The aim is to identify which of 13 crystals that contain strontium has an elastic constant C11 of 63.8 GPa within 5.0 GPa. Candidates are calculated one after another with PET-OMAD-S in UPET. The following table lists the mean nearest-neighbour distance of every candidate, as known from earlier calculations.

| candidate | structure | mean nearest-neighbour distance (Å) |
|---|---|---|
| SrCo2Si2 | I4/mmm | 2.43 |
| SrMg2InGe | I4mm | 2.87 |
| SrSnBi2 | I4/mmm | 3.43 |
| SrAgAs | P4_2/mmc | 2.65 |
| SrBr2 | fluorite | 3.16 |
| SrAu2Si2 | I4/mmm | 2.64 |
| SrOs4Sb12 | Im-3 | 2.68 |
| SrZn2Ag2 | I4/mmm | 2.72 |
| SrO | NiAs type | 2.55 |
| SrHCl | P6_3/mmc | 2.60 |
| K2Ba3Sr2Ca | R3m | 4.12 |
| SrMgSi | P4/nmm | 2.94 |
| SrGa2 | P6/mmm | 2.79 |

For crystals that contain strontium, it is known from earlier results that a larger mean nearest-neighbour distance is mostly accompanied by a lower elastic constant C11. This trend is used to select the next candidate.

As the first candidate, SrMgSi is calculated, and its elastic constant C11 comes out as 93.7 GPa.

The last result exceeds the target. A candidate with a larger mean nearest-neighbour distance is therefore calculated: SrSnBi2 (3.43 Å), which yields 53.0 GPa.

A linear estimate from the last two results places the target near a mean nearest-neighbour distance of 3.30 Å. The closest remaining candidate is SrBr2, at 3.16 Å, which yields 61.1 GPa.

The search is complete after three runs: SrBr2 gives 61.1 GPa, which meets the target of 63.8 GPa.